## Picking one of the crystals with the rock-salt structure that contain nitrogen by its formation energy

This search covers 8 crystals with the rock-salt structure that contain nitrogen. The target is a formation energy of −0.91 eV/atom, within 0.04 eV/atom. We run TPSS in VASP 6.6.1 for one candidate at a time.

Earlier calculations give the mean nearest-neighbour distance of each candidate. The table lists them.

| candidate | mean nearest-neighbour distance (Å) |
|---|---|
| TiN | 2.12 |
| HfN | 2.26 |
| TaN | 2.21 |
| MoN | 2.17 |
| VN | 2.06 |
| ZrN | 2.30 |
| NbN | 2.21 |
| ScN | 2.26 |

For crystals with the rock-salt structure that contain nitrogen, earlier results show that a larger mean nearest-neighbour distance mostly goes with a lower formation energy. We use this to pick the next candidate.

For MoN, the first candidate, the formation energy is −0.05 eV/atom. The value is above the target. So the next crystal should have a larger mean nearest-neighbour distance. HfN has 2.26 Å, and it gives −1.85 eV/atom. The result is too low, so we go to a smaller mean nearest-neighbour distance. The next candidate is TaN (mean nearest-neighbour distance 2.21 Å). We get −0.89 eV/atom. This value is close enough to −0.91 eV/atom. We have found our crystal.